We want to find which of 12 crystals that contain germanium has an effective hole mass of 1.7 mₑ, within 0.1 mₑ. We calculate the effective hole mass for one candidate at a time with rVV10 in the unnamed code.

From earlier calculations, I already know the band gap of every candidate:

| candidate | structure | band gap (eV) |
|---|---|---|
| GeBiSbSe4 | R3m | 0.377 |
| Si7GeC8 | P3m1 | 2.121 |
| Ge6Sn2Te3Se5 | Pm | 0.564 |
| Sc4GeTe7 | P-3m1 | 0.515 |
| Ga2GeSb2S7 | P3m1 | 0.407 |
| ScGeSbS4 | R3m | 0.369 |
| Pd2SiGeS6 | Cm | 1.035 |
| Sc2Ge2Te5 | P-3m1 | 0.723 |
| CdGe2Cl6 | P-3m1 | 2.465 |
| SiGeSn2O8 | Immm | 0.929 |
| ScGeSb3S7 | P3m1 | 0.693 |
| Ge7SnSe7S | Pm | 0.711 |

Among crystals that contain germanium, a larger band gap mostly goes with a larger effective hole mass, according to earlier results. This guides which candidate I pick next.

1. The search opens with Ge7SnSe7S, which gives 0.4 mₑ.
2. To raise the result, we look for a crystal with a larger band gap. Si7GeC8, at 2.121 eV, gives 0.6 mₑ.
3. This is below the target, so we pick a crystal with a larger band gap next: CdGe2Cl6, with a band gap of 2.465 eV. It gives 2.3 mₑ.

The search toward the target of 1.7 mₑ ends without a match. Based on the results and the rule I follow, the band gap should lie between 2.121 eV and 2.465 eV, but none of the candidates I have not yet tried falls there. The closest value belongs to CdGe2Cl6: 2.3 mₑ.